### The density as a selection criterion for crystals that contain arsenic

This experiment searches 9 crystals that contain arsenic for a density of 5.10 g/cm³, allowing 0.09 g/cm³ either way. Each candidate is calculated separately with PET-OMat-S, using UPET. As a guide, the mean atomic mass of each candidate, already known, is listed in the following table.

```json
[
  {"candidate": "In5As4N", "structure": "I-4m2", "mean atomic mass (u)": 89},
  {"candidate": "SrCa3LiGaAs4", "structure": "Cm", "mean atomic mass (u)": 58},
  {"candidate": "Al2BAsN4", "structure": "Pm", "mean atomic mass (u)": 24},
  {"candidate": "GaIn5SbAs4P", "structure": "Pm", "mean atomic mass (u)": 91},
  {"candidate": "AlGaIn4As2P4", "structure": "C222", "mean atomic mass (u)": 69},
  {"candidate": "GaBAs2", "structure": "R-3m", "mean atomic mass (u)": 58},
  {"candidate": "NaMnAs", "structure": "P4/nmm", "mean atomic mass (u)": 51},
  {"candidate": "K4Na2Al2As3P", "structure": "Cm", "mean atomic mass (u)": 43},
  {"candidate": "Mn4Sb3As", "structure": "P-6m2", "mean atomic mass (u)": 82}
]
```

For crystals that contain arsenic, earlier results suggest that the mean atomic mass and the density mostly rise together. Candidates with a higher mean atomic mass are therefore expected to have a higher density. The first run is for SrCa3LiGaAs4 and gives 3.82 g/cm³. The result lies below the target, which points to a higher mean atomic mass. The next candidate is Mn4Sb3As, with 82 u, and it gives 7.17 g/cm³. The straight line through the two latest results reaches the target at a mean atomic mass near 67 u, so AlGaIn4As2P4, at 69 u the nearest remaining choice, is calculated next. It gives 4.52 g/cm³. The search is concluded at this step. Given the rule that guided it and the values obtained, the mean atomic mass sought lies between 69 u and 82 u. Among the candidates that have not been tried, there is none in this range. For comparison, the closest result was that of AlGaIn4As2P4, at 4.52 g/cm³, after three runs in total.